Screening crystals of space group Pmmm that contain germanium by Young's modulus

This section describes a search over 13 crystals of space group Pmmm that contain germanium. The target is a Young's modulus of 144.6 GPa, with a tolerance of 6.0 GPa, and each Young's modulus is computed with PET-OMAD-S in UPET, one candidate at a time. From earlier calculations, the formation energy of each candidate is already known. The values are listed below.

| candidate | formation energy (eV/atom) |
|---|---|
| Ge8Te7S | -0.0970 |
| Ti3NbGe4 | -0.4934 |
| Pt3GeS4 | -0.3074 |
| Ti3NbSi2Ge2 | -0.5113 |
| ZrTaGe2 | -0.3795 |
| LiLaGeP2 | -0.7491 |
| V4Si3Ge | -0.3258 |
| TiNbSiGe | -0.4489 |
| Ti2SiGe | -0.5715 |
| Ti3TaSi2Ge2 | -0.4755 |
| CsGeI2Cl | -1.0709 |
| V2SiGe | -0.2586 |
| Ta2NbWGe8 | -0.2243 |

Earlier results for crystals of space group Pmmm that contain germanium show that those with a higher formation energy mostly also have a higher Young's modulus. We used this to guide the choice of candidates.

The first candidate is Ti2SiGe, and its Young's modulus comes out as 102.7 GPa. The result is below the target. We therefore pick TiNbSiGe, whose formation energy is higher at -0.4489 eV/atom, and obtain 140.4 GPa. This crystal is the one the search was after. Finding it took two runs in total.